On the choice of biaxial strain in the (0001) plane that gives Ga4TeSe3 (P3m1) a desired minimum direct gap

Calculations with PBE+D3(BJ) in VASP 6.6.1 are used to determine the biaxial strain in the (0001) plane at which Ga4TeSe3 (P3m1) attains a minimum direct gap of 0.433 eV, to within 0.020 eV. The search is confined to the settings -0.5, 0, +0.5 and +1 %, since these are the only ones at which a run can be made.

The first run, at −0.5 %, gives 0.568 eV.

The search began at an end of the available settings, where the result proved too high. With every remaining option on the opposite side, the natural next step was 0 %, and it produced 0.441 eV.

This meets the target 0.433 eV within the tolerance, which concludes the search after two runs.